PbSe (rock salt): finding the biaxial strain in the (110) plane that gives the wanted volume per atom

I looked for the biaxial strain in the (110) plane that gives PbSe (rock salt) a volume per atom of 29.744 Å³, allowing 0.040 Å³ either way. The calculations use PET-OMat-S in UPET. The available runs cover -0.8, 0, +0.8 and +1.6 % and nothing in between.

I start at 0 % and get 30.044 Å³.

With the value too high, I used what is known from physics: stretching a crystal usually gives it more volume. That pointed me to -0.8 %, and the run gave 29.757 Å³.

That is within the tolerance, so I ended the search here after two runs.